## A crystal with the wanted formation energy among crystals that contain niobium

Here is how I searched 10 crystals that contain niobium for a formation energy of −3.188 eV/atom, within 0.100 eV/atom. The runs used PBEsol in VASP, one candidate at a time.

These are the volumes per atom from earlier calculations, one per candidate.

\begin{tabular}{lr}
\hline
candidate & volume per atom (Å³) \\
\hline
Ta2NbAsO10 (Cm) & 12.7 \\
TaNb3P4 (C2) & 15.5 \\
Ti4NbC2N3 (R3m) & 9.8 \\
TaNbSi (Fmmm) & 15.9 \\
TaNb7P8 (Fmm2) & 15.6 \\
NbVSiC (R3m) & 12.6 \\
TaNbP8 (P4/mmm) & 16.3 \\
Ba2Sc4ZrNbO12 (Pm) & 12.5 \\
Hf2TiNbO8 (P-4m2) & 10.4 \\
TiTaNbRu3 (Amm2) & 15.0 \\
\hline
\end{tabular}

For crystals that contain niobium, earlier results show a clear trend. A larger volume per atom usually means a higher formation energy. So I picked candidates with that in mind. The first candidate was TaNbSi. Its formation energy came out at −0.617 eV/atom. That is too high, so I picked a crystal with a smaller volume per atom: Hf2TiNbO8, at 10.4 Å³. It gave −3.187 eV/atom. That matches −3.188 eV/atom within the tolerance. This is the one. It took two runs.